## Finding the biaxial strain in the (001) plane that gives GaAl3N4 (Cm) a chosen volume per atom

Our goal: tune the biaxial strain in the (001) plane until the volume per atom of GaAl3N4 (Cm) comes to 10.48 Å³, to within 0.02 Å³. Each run is a MACE-MPA-0+D3(BJ) calculation done in MACE. Keep in mind that runs are possible only at -2.25, -1.5, -0.75 and 0 %, and at no other setting.

We begin at 0 %, which gives 10.69 Å³.

The result is too high. It helps to recall that stretching a crystal usually gives it more volume. Following that, we try −1.5 %, which gives 10.48 Å³.

This result is close enough to the target of 10.48 Å³, which ends the search.